This search goes through 10 crystals of space group Cc that contain tellurium to find a lattice parameter c of 7.2480 Å, within 0.0400 Å. We calculate the lattice parameter c with PET-MAD-S 1.6 in UPET for one crystal at a time. The following table shows the mean atomic mass, known in advance for every candidate.

| candidate | mean atomic mass (u) |
|---|---|
| GaInTeS2 | 75.25 |
| Ga2TeSeS | 75.62 |
| GaCuTeS | 73.23 |
| ZnCd2Te3 | 112.17 |
| ZnHg2Te3 | 141.56 |
| Be3Te2S | 52.38 |
| BiSbTe3 | 142.71 |
| Ga2Te3 | 104.45 |
| MgCd2TeS2 | 73.47 |
| AlGa2Cd3Bi3Te3 | 126.12 |

The choice follows a trend from earlier results for crystals of space group Cc that contain tellurium: those with a higher mean atomic mass mostly have a larger lattice parameter c.

A first calculation for ZnHg2Te3 yields 7.8297 Å.

A lower mean atomic mass should bring the value down, so we try Ga2Te3 (104.45 u) and find 7.2678 Å.

The crystal thus fulfils the condition, and the search ends after two runs.